Which of 9 crystals of space group I2_12_12_1 has a transverse speed of sound of 2.478 km/s, give or take 0.040 km/s? To answer this, we calculate the transverse speed of sound of one candidate after another, using PET-MAD-S 1.6 in UPET. The following table shows the volume per atom for each candidate, as obtained in earlier calculations.

| candidate | volume per atom (Å³) |
|---|---|
| CdSnAsP | 26.89 |
| MgSnAsP | 26.46 |
| HgSiSbAs | 27.18 |
| MgSiSbAs | 26.68 |
| BeGeAsP | 18.71 |
| AlCuBrN | 16.32 |
| CdPbAsP | 28.36 |
| ZnSnSbAs | 28.25 |
| MgGeSbAs | 27.89 |

We can guide the search with a trend seen in earlier results for crystals of space group I2_12_12_1: where the volume per atom is larger, the transverse speed of sound is mostly lower. The first candidate is AlCuBrN, and the calculation gives 2.929 km/s. Since we are above the target, the next candidate should have a larger volume per atom. We choose BeGeAsP, whose volume per atom is 18.71 Å³, and get 3.679 km/s. The result for BeGeAsP moved away from the target, against the rule of thumb, so the volume per atom is not all that counts. We continue the search. Because the value is above the target, we look for a larger volume per atom and take CdPbAsP (28.36 Å³). Its result is 1.839 km/s. Because the value is below the target, we look for a smaller volume per atom and take MgSnAsP (26.46 Å³). Its result is 2.474 km/s. The search among the crystals is complete, since this one meets the target of 2.478 km/s.